# A mean nearest-neighbour distance to order: picking from crystals of space group C2

To find which of 13 crystals of space group C2 reaches a mean nearest-neighbour distance of 2.8664 Å, to within 0.0400 Å, the candidates go through PBEsol calculations in SIESTA 5.4.2 one at a time. The following table lists the known mean atomic mass of each candidate.

```
candidate       mean atomic mass (u)
ZrHfTi2Nb2N6                      53
BaZn3Pb2O6                        70
TiTaSi3Ge                         64
TaNbBi2                          173
V2CdHgO7                          48
LaYSi2O7                          36
In2Cu2Te3S                        96
SbAsTe2Se                        106
TaCrP8                            48
InSbTe2Se                        114
Zn3Cd6HgTe8Se2                   112
Li4AlGa3O8                        24
In4Ag3AuI4N4                      96
```

Earlier results for crystals of space group C2 show that those with a higher mean atomic mass mostly have a larger mean nearest-neighbour distance. This guides the choice of the next candidate.

Calculated first, LaYSi2O7 yields a mean nearest-neighbour distance of 1.7609 Å. The value is below the target, so the next choice is InSbTe2Se, with a higher mean atomic mass of 114 u, and it gives 2.7869 Å. That is too low, so the next candidate should have a higher mean atomic mass: TaNbBi2, at 173 u. It gives 2.8659 Å. The value lies within the tolerance, which makes this crystal the answer to the search.